Among 11 crystals that contain yttrium, one with a density of 5.7 g/cm³, within 0.1 g/cm³, is sought. Calculations use SevenNet-l3i5 in SevenNet, for one candidate at a time.

Each candidate is listed below with its known mean atomic mass.

```
candidate,structure,mean atomic mass (u)
NdYTa2O8,P2,60.3
YAl,CsCl type,57.9
LaYSi2O7,C2,36.0
YAlGaN3,P2_1,37.9
LuY2ScO6,P3m1,49.4
LuYMgO4,I4mm,50.3
LuY5Ta2O14,C2/m,54.8
YTaO4,P2/c,55.6
Y6ScGaN8,C2/m,47.5
Y2TiCoO6,Fm-3m,38.1
YGaN2,P3m1,46.7
```

The choice follows a trend seen in earlier results for crystals that contain yttrium. Those with a higher mean atomic mass mostly have a higher density.

LuYMgO4 is calculated first. It gives 6.9 g/cm³.

Since the result is too high, Y2TiCoO6 comes next. Its mean atomic mass of 38.1 u is lower. The calculation gives 5.7 g/cm³.

This meets the target of 5.7 g/cm³, so the search ends here.